### A search of crystals that contain manganese for a chosen formation energy

A formation energy of 0.15 eV/atom, within 0.03 eV/atom, is sought among 13 crystals that contain manganese. The formation energy of each candidate is obtained separately from a PBE calculation in GPAW 26.7.0.

The mean atomic mass of every candidate is already known and is listed below.

| candidate | structure | mean atomic mass (u) |
|---|---|---|
| Mn3Zn2Cr3C2 | P4mm | 48 |
| MnCu2SnSe4 | I-42m | 77 |
| MnCrAs2 | P-3m1 | 64 |
| MnMoGe2 | P2_1 | 74 |
| MnCoTe2 | P-3m1 | 92 |
| Mn4Bi3As | P-6m2 | 115 |
| MnAlNi | P6_3/mmc | 47 |
| Mn3FeRu2As3 | Amm2 | 72 |
| Sr2MnSnO6 | P4/mmm | 44 |
| CaMn2Pb2 | I4/mmm | 113 |
| Mn2Ir2SiSn | Pmn2_1 | 107 |
| Mn3CoSi4 | R3 | 42 |
| Mn2In8NiCu | P422 | 96 |

Within crystals that contain manganese, previous results suggest that a higher mean atomic mass usually comes with a higher formation energy, so the mean atomic mass serves as a guide.

First to be calculated is Sr2MnSnO6, which comes out at −2.16 eV/atom. That is too low, so a crystal with a higher mean atomic mass is chosen next: CaMn2Pb2, whose mean atomic mass is 113 u. It gives 0.17 eV/atom. With this the result falls inside the tolerance, which identifies the crystal that was looked for.